A formation energy of -0.7363 eV/atom, within 0.0500 eV/atom, is sought among 14 crystals of space group R-3m. For this purpose, the candidates are calculated individually with the unnamed plane-wave code at the PBEsol level.

The mean nearest-neighbour distance of each candidate, known from earlier calculations, is listed in the following table.

```
candidate	mean nearest-neighbour distance (Å)
Sc2AlGa3	2.75
PtIr	2.73
Nb2GaC	2.33
TiVC2	2.09
Al4GaN5	2.03
Ti2AlC	2.29
Y4CdAgHg2	3.12
Ag5AsBr2	2.70
HfSi5N8	1.84
Al4C3	1.97
Zr5C2N3	2.29
CuPdSi4	2.42
TiTa	2.91
GeSb2Te4	2.98
```

In earlier results for crystals of space group R-3m, the mean nearest-neighbour distance and the formation energy mostly increase together. This relation, limited to crystals of space group R-3m, served as a guide in the search. The calculation for Y4CdAgHg2, chosen as the first candidate, gives -0.4897 eV/atom. A crystal with a smaller mean nearest-neighbour distance is required because the result lies above the target. TiTa, with a mean nearest-neighbour distance of 2.91 Å, is calculated next and gives 0.1520 eV/atom. The rule of thumb is not followed by TiTa, whose result moved away from the target. Factors other than the mean nearest-neighbour distance therefore play a role, and the search is continued. As the value exceeds the target, a candidate with a smaller mean nearest-neighbour distance is chosen, namely Ti2AlC (2.29 Å), which yields -0.7218 eV/atom. This is within the tolerance of the target, -0.7363 eV/atom, and this crystal is therefore identified as the one sought. The search ended after three runs.